Crystals that contain nitrogen screened by shear modulus

The aim was to find which of 13 crystals that contain nitrogen had a shear modulus of 29.5 GPa, within 5.0 GPa. The shear modulus was calculated with PET-OMat-S in UPET, one candidate at a time. Values of the formation energy, taken from earlier calculations, were available for all candidates and are listed below.

| candidate | structure | formation energy (eV/atom) |
|---|---|---|
| Zr4Sn2CN | P-3m1 | -1.01 |
| Al4Ga4SbN7 | Cm | -0.61 |
| Sc2AlGaN4 | Pmmm | -1.18 |
| ScAl2InN4 | Aem2 | -1.08 |
| Nb4CrC2N3 | P-6m2 | -0.71 |
| Al5GaAsPN4 | P3 | -0.75 |
| GaIn3As2N2 | Fmm2 | 0.03 |
| ZrHfNbCN2 | P4/mmm | -1.29 |
| Hf3CN2 | P-3m1 | -1.59 |
| Y2ScInN4 | C2/m | -1.29 |
| Y4P3N | Pm-3m | -1.48 |
| GaIn2N3 | Cm | -0.12 |
| GaIn3As2N2 | Pm | 0.01 |

For crystals that contain nitrogen, earlier results showed that the shear modulus was mostly lower where the formation energy was higher. The search made use of this. ZrHfNbCN2 was calculated first and gave 146.8 GPa. Since the value was above the target, the search moved to a higher formation energy with GaIn3As2N2 (Pm), at 0.01 eV/atom, which gave 31.8 GPa. The result matched the target of 29.5 GPa within the tolerance, so this crystal was the one sought.